## Screening crystals that contain tantalum by formation energy

Calculations with MACE-MPA-0, run in MACE, are used here to find which of 12 crystals that contain tantalum has a formation energy of -3.178 eV/atom, within a tolerance of 0.100 eV/atom, testing one candidate at a time.

The table below gives the mean nearest-neighbour distance for each candidate, taken from earlier calculations.

| candidate | mean nearest-neighbour distance (Å) |
|---|---|
| HfTaO4 (P2_1/c) | 2.049 |
| TaNb4As5 (C2/m) | 2.593 |
| TaC (zinc blende) | 2.078 |
| TaNb2Ru9 (P-3m1) | 2.768 |
| Y2TaNbO8 (C2) | 1.981 |
| Sr2TaInO6 (P2_1/c) | 2.131 |
| ScTaO4 (Pbcn) | 1.982 |
| TaAsO (C2/m) | 2.127 |
| TaCoRe (P3m1) | 2.670 |
| TaW (Cmmm) | 2.791 |
| TaCo6W (Fm-3m) | 2.564 |
| TiTaSi2 (Immm) | 2.590 |

Earlier results for crystals that contain tantalum show that those with a larger mean nearest-neighbour distance mostly have a higher formation energy as well. This trend guides the choice among the candidates.

1. First in line is TaAsO, with a result of -1.273 eV/atom.
2. The last result lies above the target, which calls for a smaller mean nearest-neighbour distance. The candidate Y2TaNbO8, at 1.981 Å, yields -3.349 eV/atom.
3. Joining the last two results with a straight line points to a mean nearest-neighbour distance near 1.993 Å. The closest remaining candidate is ScTaO4, at 1.982 Å, which yields -3.294 eV/atom.
4. The result is below the target. Turning to a crystal with a larger mean nearest-neighbour distance, we pick HfTaO4 (2.049 Å) and get -3.194 eV/atom.

The value now falls within the accepted range around the target, so this is the crystal the search was after.